We asked at which thickness of a film with (11-20) faces the mean nearest-neighbour distance of CoPtO2 (R-3m) reaches 1.8682 Å, to within 0.0010 Å, and answered this with PET-OMAD-S calculations in UPET. Runs could be performed only at 4.2, 5.6, 7 and 8.4 Å.

The first run, at 7 Å, gives 1.8795 Å. Because the value is too high and one run gives no direction, we made a second run at 8.4 Å. This yields 1.8829 Å. Since the last step went the wrong way, the next setting is 5.6 Å, on the opposite side, giving 1.8687 Å. With this, the target of 1.8682 Å is met within the tolerance, and the search is finished after three runs.

For reference, every run discussed so far is collected in the following table in the order it was made.

| thickness (Å) | mean nearest-neighbour distance (Å) |
|---|---|
| 7 | 1.8795 |
| 8.4 | 1.8829 |
| 5.6 | 1.8687 |